Target: phonon-limited resistivity at 300 K of Lu (hcp) at 46.7 μΩ cm ± 0.3 μΩ cm. Variable: biaxial strain in the (0001) plane. Method r2SCAN, program unnamed. Runs are available only at 0, +1, +2 and +3 %.

Start at 0 %. Result: 51.3 μΩ cm. Result of the first run is above the target. That run already sat at the limit of the range, so the search can only move one way. +1 % gives 48.6 μΩ cm.

From a linear fit to the last two runs, target near +1.7 %. Closest setting +2 % gives 46.9 μΩ cm. This is within the tolerance around the target of 46.7 μΩ cm, so the search ends here after three runs.